The search covers 11 crystals of space group Imm2, looking for an effective hole mass of 0.456 mₑ within 0.010 mₑ. I calculated the effective hole mass for one candidate at a time, with PBE in VASP.

From earlier calculations, the band gap of each candidate is already known:

```
candidate    band gap (eV)
Be4CdSe4S             2.73
Na2Bi2SeS3            0.80
Mg3ZnO4               2.41
Cu3I2Br               0.87
B5SbP4                0.49
YScAlN3               0.59
ZnCd2TeSe2            0.42
Sc2GaIn2Sb5           0.50
Y2Sc3In2N7            0.98
SnPb2Te2Se            0.67
MgZn2Hg2S5            0.98
```

Among crystals of space group Imm2, a larger band gap has mostly gone with a larger effective hole mass in earlier results. I used that to guide the choice. I started with ZnCd2TeSe2, which gives 0.134 mₑ. Since the value falls short, the next candidate is Cu3I2Br, whose band gap of 0.87 eV is larger. The result is 0.456 mₑ. This crystal is the answer, since its result is within the tolerance of the target.